We look for the pressure that brings the volume per atom of W2SeS3 (P3m1) to 16.7 Å³. A deviation of 0.1 Å³ is allowed. The method is GFN1-xTB, in tblite. We can run the calculation at 0, 1.5, 3 and 4.5 GPa only.

We begin at 0 GPa and get 17.4 Å³.

The result is too high. Recall that pressure lowers the volume per atom. We therefore try 3 GPa and get 16.7 Å³. The result is close enough to 16.7 Å³. The search ends after two runs.